The question here is at which pressure the band gap of HfO2 (fluorite) reaches 4.331 eV, to within 0.006 eV. We answer it with r2SCAN calculations in GPAW. Only a fixed set of settings is available for the runs, namely 0, 3, 6 and 9 GPa.

The first run, at 0 GPa, gives 4.311 eV. We started at the edge of the range of settings. That result was too low, which left only the settings on one side as candidates. Of these, 3 GPa came next, with a result of 4.342 eV. The target of 4.331 eV falls between the results of the neighbouring settings 0 GPa and 3 GPa. Because neither result is within the tolerance and there is nothing in between to try, the search ends here. The closest result, 4.342 eV, comes from 3 GPa. A straight-line estimate between the two gives about 1.9 GPa.